### Searching crystals of space group P2/m for a chosen formation energy

Which of 12 crystals of space group P2/m has a formation energy of -1.34 eV/atom, within 0.05 eV/atom? We calculate the formation energy one candidate at a time with LDA in CP2K.

We start from the volume per atom of the candidates, which earlier calculations provide and the following table shows.

```
candidate,volume per atom (Å³)
BiSbTeSe2,28.26
BiSbTe3,32.82
YScIn2N4,12.38
AlGaCu2O4,10.18
As4Te4SeS,25.04
InSbTe3,30.36
ZrSnS4,21.24
YScGa2N4,10.83
ScAl2InN4,9.85
Y2AlInN4,12.12
Fe5Co2Ni3,10.52
Al2Si2TeS,23.51
```

To choose candidates, we use a trend from earlier results: among crystals of space group P2/m, a larger volume per atom mostly comes with a higher formation energy.

First we compute Fe5Co2Ni3 and find a formation energy of 0.00 eV/atom. Since the value is too high, we choose ScAl2InN4, with a smaller volume per atom of 9.85 Å³, and obtain -1.32 eV/atom. That matches the target -1.34 eV/atom within the tolerance, and the search stops at this crystal after two runs.